This section finds the strain along [100] under uniaxial stress at which ScAlIn4N6 (Cm) has a volume per atom of 14.75 Å³, within 0.01 Å³. The runs use PBE in VASP. The calculations cover only the settings -2, -1, 0, +1 and +2 %.

At 0 %, the first run gives 14.81 Å³. So far the value is too high. It is known that stretching a crystal usually gives it more volume. The search therefore moves to −2 %, which gives 14.70 Å³. A straight line through the last two runs reaches the target at about −1.1 %. The nearest setting available is −1 %. It gives 14.75 Å³. The result is close enough to the target. The search took three runs.